Screening crystals of two elements for a wanted Young's modulus

Goal: among 11 crystals of two elements, find one whose Young's modulus is 283 GPa, allowing 10 GPa either way. We run rev-vdW-DF2 in Quantum ESPRESSO 7.5 for one candidate at a time. Earlier calculations give the mean nearest-neighbour distance for each candidate:

```
candidate    structure  mean nearest-neighbour distance (Å)
SnS               Pnma                                2.648
AlN              P-6m2                                1.823
BAs        zinc blende                                2.083
SiSe2        CdI2 type                                2.485
GaP              P-6m2                                2.264
BP                 R3m                                1.855
PBr3              P6_3                                2.272
SiS2              Ibam                                2.153
PbS          NiAs type                                2.991
AlN        zinc blende                                1.904
AuBr          P4_2/ncm                                2.502
```

To choose among the candidates, we lean on earlier results for crystals of two elements. In those, a larger mean nearest-neighbour distance mostly came with a lower Young's modulus. Our first calculation is for AlN (zinc blende). The result is 301 GPa. The result is above the target, so we move to a larger mean nearest-neighbour distance and try BAs, at 2.083 Å. It gives 285 GPa. This crystal meets the target of 283 GPa within the tolerance, and the search ends.